Identifying, among crystals of space group Cm, a crystal with the required minimum direct gap

The question is which of 11 crystals of space group Cm has a minimum direct gap of 0.99 eV, to within 0.10 eV. The minimum direct gap is calculated for one candidate at a time with SIESTA at the PW91 level.

Previous calculations provide the volume per atom for all of the candidates. These values are given below.

| candidate | volume per atom (Å³) |
|---|---|
| ZrTi3O8 | 12.428 |
| AlBN2 | 8.899 |
| ScIn3O6 | 13.534 |
| Zn3CdO4 | 13.429 |
| MgZn2CdO4 | 13.393 |
| ScAl3O6 | 10.554 |
| SiGe | 22.343 |
| Al3GaO6 | 10.079 |
| ScGa3O6 | 11.628 |
| Ga4As3P | 23.303 |
| Cs2Rb2Se3S3 | 35.652 |

Which candidate to try is decided with reference to crystals of space group Cm, for which earlier work shows that a larger volume per atom is mostly accompanied by a smaller minimum direct gap. The first candidate is ScAl3O6, whose minimum direct gap comes out at 4.32 eV. To lower the result, a candidate with a larger volume per atom is needed, and Cs2Rb2Se3S3 (35.652 Å³) is calculated next, giving 0.98 eV. The result agrees with the target of 0.99 eV to within the tolerance, so this crystal is the one required.